Setting the density of MgIn2GeO6 (P-6m2) through the choice of pressure

For MgIn2GeO6 (P-6m2), the pressure giving a density of 6.17 g/cm³ within 0.01 g/cm³ is located with LDA calculations in VASP. Computations were restricted to 0, 2, 4, 6 and 8 GPa.

At 0 GPa, the first run yields 6.10 g/cm³. The result is too low. It is known that pressure raises the density, which points to 4 GPa. The run at 4 GPa gives 6.23 g/cm³. From a straight line through the last two results, the target lies at about 2.2 GPa. We run at 2 GPa, the nearest setting available, and obtain 6.17 g/cm³. This is within tolerance of the target, and the search ends.